Which of 10 crystals that contain vanadium has a degree of spin polarisation near the Fermi level of 90 %, within 3 %, is examined here with vdW-DF-C09 in SIESTA, the degree of spin polarisation near the Fermi level being calculated for one candidate at a time. Prior to these calculations, the structures were relaxed with PBE. The following table gives the mean atomic mass of every candidate, which is known in advance.

```
candidate       mean atomic mass (u)
Sr2VSbO6 (Pm)                   44.4
VRuSi (P-62m)                   60.0
NaLaVO4 (I4mm)                  39.5
VIrSi (P-62m)                   90.4
VPdSi (P-62m)                   61.8
VPtSi (P-62m)                   91.4
VNiSi (P-62m)                   45.9
HfV2O6 (C222)                   41.8
V2In2S3O3 (C2)                  47.6
NbVO4 (Cmmm)                    34.6
```

Earlier results for crystals that contain vanadium show that those with a higher mean atomic mass mostly have a lower degree of spin polarisation near the Fermi level. This trend was used to guide the choice of candidates. A value of 82 % is found for the first candidate, V2In2S3O3. This result is too low, so a crystal with a lower mean atomic mass is taken next: HfV2O6, with a mean atomic mass of 41.8 u. It gives 91 %. The target of 90 % is reached within the tolerance, and the search was completed after two runs with this crystal.